A search among crystals that contain zirconium for a wanted density

There are 14 crystals that contain zirconium to choose from. The aim is a density of 7.1 g/cm³, within 0.2 g/cm³. Candidates are calculated one after the other with PET-OMat-S in UPET.

Each candidate is listed with its mean atomic mass, which is known beforehand.

```
candidate	mean atomic mass (u)
ZrTiN2 (Cm)	41.8
ZrBrCl (P4/nmm)	68.9
ZrSnPb2O6 (Amm2)	72.0
ZrN (rock salt)	52.6
ZrHfCo4 (F-43m)	84.2
Zr2HfSnO8 (I-42m)	50.6
Sr2ZrHfO6 (I4/m)	54.1
Zr3Si3N8 (Pm)	33.6
ZrSi2GeSn2N8 (Pm)	40.7
ZrTiO4 (I4_1/a)	33.8
ZrHfTi2O8 (C222)	41.1
Zr2SiN4 (Imma)	38.1
ZrAg (CsCl type)	99.5
ZrSi2N4 (Pm)	29.1
```

For crystals that contain zirconium, earlier results indicate that the mean atomic mass and the density tend to rise together. This informs which candidate to try. The search starts with ZrAg, which gives 8.1 g/cm³. This is too high. The next candidate should have a lower mean atomic mass. We take ZrHfCo4, with a mean atomic mass of 84.2 u. It gives 10.3 g/cm³. This result for ZrHfCo4 runs against the rule of thumb. Other factors besides the mean atomic mass play a part. The search proceeds. Zr2HfSnO8 follows, as its mean atomic mass of 50.6 u is lower and the last result was too high. The result is 7.3 g/cm³. This crystal meets the requirement, and the search ends.